## Step by step: choosing the pressure for a wanted lattice parameter a in InCd2SbO2 (I4/mmm)

The task was to find the pressure that brought the lattice parameter a of InCd2SbO2 (I4/mmm) to 4.2971 Å, within 0.0030 Å. Each run was a PBEsol calculation done in VASP. We restricted ourselves to 0, 2.5, 5 and 7.5 GPa, because no calculations could be carried out at any other setting.

Our first run was at 7.5 GPa. It gave 4.2758 Å. At this point the value was too low. We knew that pressure usually shortens the lattice parameters, so we chose 5 GPa as the next setting, on the side that this pointed to. It gave 4.2952 Å. That was close enough, and the search ended here.